Here's the question. At what share of Mg replaced by Pb does the mean nearest-neighbour distance of CaMgGe (half-Heusler) reach 2.944 Å, within 0.006 Å? We answer it with PBE calculations in the unnamed plane-wave code. We can't pick any setting we like. We can run at 0, 25, 50, 75 and 100 %, and only there.

Start with 100 %. It comes out at 3.115 Å.

Too high at the extreme setting. So we can drop that end and look only the other way. 50 % is next. The result is 3.008 Å.

Draw a straight line through the last two runs. It hits the target at about 20 %. The nearest setting we can use is 25 %. There we get 2.955 Å.

We're closer, but not there yet. Keep going, to 0 %. That gives 2.941 Å.

That is close enough to 2.944 Å. The search is done after four runs.

The table below lists every run so far, in order.

| share replaced (%) | mean nearest-neighbour distance (Å) |
|---|---|
| 100 | 3.115 |
| 50 | 3.008 |
| 25 | 2.955 |
| 0 | 2.941 |